At which biaxial strain in the (0001) plane does the density of states near the Fermi level of LaFe3Si2 (P6/mmm) reach 1.02 states/eV per atom, within 0.01 states/eV per atom? This is answered here by calculations with PBE in VASP 6.6.1. Keep in mind that runs exist only for -2.4, -1.2, 0, +1.2 and +2.4 %, so the answer must be one of these settings.

The first run, at 0 %, gives 0.93 states/eV per atom. This is too low, and with only one run it is not yet clear which way to go. A second run is therefore made at +2.4 %, giving 1.02 states/eV per atom. This meets the target within the tolerance, and the search stops after two runs.